**Finding the biaxial strain in the (0001) plane that gives GaBAs2 (R3m) a set mean nearest-neighbour distance**

For GaBAs2 (R3m), we search for the biaxial strain in the (0001) plane that brings the mean nearest-neighbour distance to 2.1757 Å. A result within 0.0006 Å counts as a match. The method is MACE-MPA-0+D3(BJ), and the program is MACE. The runs are limited to -2.25, -1.5, -0.75 and 0 %.

We start at 0 %. The result is 2.1846 Å. The result was too high, so the setting had to change. From physics, stretching a crystal usually moves its atoms apart. This points to −0.75 %, which gave 2.1801 Å.

From the last two runs, a straight line puts the target near −1.48 %. We use −1.5 %, which is nearest. This gives 2.1757 Å. This is within the tolerance, and the search is finished.